We want the biaxial strain in the (001) plane at which the band gap of SiC3 (P-4m2) comes to 1.35 eV, give or take 0.03 eV. Calculations with rSCAN in VASP 6.6.1 should tell us. The choice is restricted to the settings we can actually run, which are -2, -1, 0, +1 and +2 %.

First up is 0 %, giving 1.69 eV.

That is too high, and one run does not show which way to move, so the second run goes at +1 %. It gives 1.85 eV.

A straight line through the last two runs reaches the target at about −2.1 %. The nearest available setting is −2 %, which gives 1.33 eV.

Close enough to the target of 1.35 eV, so we are done after three runs.